Which of 15 crystals of four elements has a longitudinal speed of sound of 5.379 km/s, within 0.100 km/s? The candidates were calculated one at a time with r2SCAN in the unnamed code to answer this. The mean atomic mass, already known for each candidate, is listed in the following table.

| candidate | structure | mean atomic mass (u) |
|---|---|---|
| La2Si3N4O3 | P-42_1m | 39 |
| AlGa2In3N6 | P31m | 50 |
| Ba2AlOsO6 | Fm-3m | 59 |
| NbMoSiC | P-6m2 | 57 |
| AlGaIn2O6 | Pm | 42 |
| Sn3PbSe3S | P4/mmm | 104 |
| Sc2Al4FeGe2 | I4/mmm | 44 |
| MgZr4ZnO10 | Amm2 | 38 |
| InCuSeS | Pm | 72 |
| Zn2Ge2SbP3 | C2 | 61 |
| BaCaTi2O6 | Fm-3m | 37 |
| AlIn2AsP2 | P3m1 | 66 |
| NaLiNb2O6 | R3 | 31 |
| TaVMoP3 | P3m1 | 70 |
| GeSn2Te2Se2 | C2/m | 103 |

Earlier results for crystals of four elements show that those with a higher mean atomic mass mostly have a lower longitudinal speed of sound, and this guided the choice of candidates.

The first candidate is NaLiNb2O6, whose longitudinal speed of sound comes out as 5.742 km/s.

The value is too high, which points to a crystal with a higher mean atomic mass, and BaCaTi2O6, whose mean atomic mass is 37 u, yields 8.268 km/s.

That BaCaTi2O6 moves the result away from the target shows that the mean atomic mass is not the only factor at work, and the search carries on. Since the result lies above the target, the next candidate has a higher mean atomic mass. It is InCuSeS, at 72 u, and it gives 4.378 km/s.

A linear estimate from the two latest results places the target near a mean atomic mass of 63 u, so Zn2Ge2SbP3, whose mean atomic mass of 61 u is the closest among those remaining, is next. It gives 5.417 km/s.

This is the crystal that was sought, and the search ends here.